This section asks what pressure brings the lattice parameter a of CaTi2PbO6 (P4/mmm) to 3.9015 Å. A tolerance of 0.0020 Å applies, and the calculations use PBE in Quantum ESPRESSO 7.5. The accessible settings are limited to 0, 1.5, 3 and 4.5 GPa.

The search begins at 1.5 GPa, which yields 3.9125 Å. So far the value is too high. The relevant fact is that pressure usually shortens the lattice parameters. Accordingly, 3 GPa is tried next. Its result is 3.9020 Å. With this value the target is reached within the tolerance. The search is complete.